## Which strain along [0001] under uniaxial stress gives BaTiO3 (R3m) the wanted density

Finding the strain along [0001] under uniaxial stress at which the density of BaTiO3 (R3m) is 5.97 g/cm³, within 0.01 g/cm³, took several PET-MAD-S 1.6 calculations in UPET, which I describe below. I should add that I can only run the calculations at -3, -1.5, 0, +1.5 and +3 % and at nothing in between.

The first setting was 0 %, with a result of 5.94 g/cm³.

The value so far was too low, and since stretching a crystal usually lowers its density, the next setting had to lie on the side that corrects this. I chose −3 %, which gave 6.08 g/cm³.

With the target somewhere between the results at −3 % and 0 %, I chose −1.5 %, between the two, and obtained 6.01 g/cm³.

No setting reached the target in the end. −1.5 % and 0 % are neighbours among the available settings, and 5.97 g/cm³ lies between their results, yet neither result falls within the tolerance. The closer of the two is 0 %, with 5.94 g/cm³, and a straight line between them reaches the target at about −0.6 %.